Using PBEsol in Quantum ESPRESSO, we look for the biaxial strain in the (001) plane that brings the density of SrPb3 (Cu3Au type) to 10.022 g/cm³, with a tolerance of 0.020 g/cm³. The available settings are limited to -3, -2, -1 and 0 %.

Starting at 0 %, the result is 9.771 g/cm³. Our current value is too low, and stretching a crystal usually lowers its density. The search therefore moves to -1 %, which gives 9.861 g/cm³. Drawing a straight line through the last two results, we expect the target near -2.8 %. We take the closest available setting, -3 %, and get 10.082 g/cm³. From a straight line through the previous two runs, the estimate is about -2.5 %. The next run is at -2 %, as near to it as we can get, giving 9.967 g/cm³. The target of 10.022 g/cm³ sits between the results for -3 % and -2 %, two neighbouring settings, but neither comes within the tolerance. The search therefore ends with no setting found. The closer result belongs to -2 % at 9.967 g/cm³, and a straight line between the two gives about -2.5 % as the point where the target would be met.

For reference, here are all of these runs again, in the order they were carried out.

```
strain (%)  density (g/cm³)
0                     9.771
-1                    9.861
-3                   10.082
-2                    9.967
```